This section determines the biaxial strain in the (110) plane for which the band gap of Na2S (antifluorite) is 4.006 eV within 0.030 eV. All runs use PBE0@PBE in GPAW. The geometries were taken from earlier relaxations with PBEsol. Runs are available at -3, -1.5, 0, +1.5 and +3 % and at no intermediate or further settings.

Starting at 0 %, the calculated value is 4.204 eV. This is too high. Since one run does not show which direction to go, a second run is made at −1.5 %. It gives 4.250 eV. The wrong direction was chosen in the last step, so the next setting is +3 %. It gives 3.959 eV. The target lies between the results at 0 % and +3 %, so the next run is at +1.5 %, between them. It gives 4.085 eV. The search ends without a setting that fits. Between +1.5 % and +3 %, two neighbouring settings, the result passes 4.006 eV, yet neither is close enough. The best is +3 % at 3.959 eV. Interpolating linearly gives about +2.4 % for the target.